Which crystal should we pick? The candidates are 9 sheets that contain tellurium. The goal is a minimum direct gap of 0.872 eV, within 0.020 eV. We compute the minimum direct gap of each candidate separately, with PBE+D3(BJ) in VASP 6.6.1.

Earlier calculations give the mean nearest-neighbour distance of each candidate. They are listed below.

```
candidate                             form  mean nearest-neighbour distance (Å)
BiAsTeSe2                         2 layers                               2.8031
GaIn5Te2Se4                   single layer                               2.6649
In4TeSeS2                     single layer                               2.5971
MoTeSe             turned 180°, Te over Mo                               2.5987
As2Te3                        single layer                               2.7328
Bi3SbTe3S3                        2 layers                               2.8933
Sc2Te3                            2 layers                               2.8612
Bi2TeSe2           turned 180°, Se over Te                               2.9433
BiSbTe3      parallel, Te over a deeper Te                               3.0567
```

We can use a trend seen in sheets that contain tellurium. Those with a larger mean nearest-neighbour distance mostly have a smaller minimum direct gap.

Candidate one is Bi2TeSe2, with a result of 0.795 eV. Since the value is too low, a crystal with a smaller mean nearest-neighbour distance is chosen next. This is Bi3SbTe3S3, with 2.8933 Å, and it gives 0.541 eV. The result for Bi3SbTe3S3 moved away from the target. This goes against the rule of thumb. So the mean nearest-neighbour distance is not all that counts. We carry on. With the result below the target, the search moved to GaIn5Te2Se4, whose mean nearest-neighbour distance is smaller at 2.6649 Å, and obtained 1.083 eV. Draw a straight line through the last two results. It puts the target at a mean nearest-neighbour distance of about 2.7538 Å. Of the candidates left, As2Te3 comes nearest, at 2.7328 Å. It gives 0.860 eV. That is our crystal. In total we made four runs.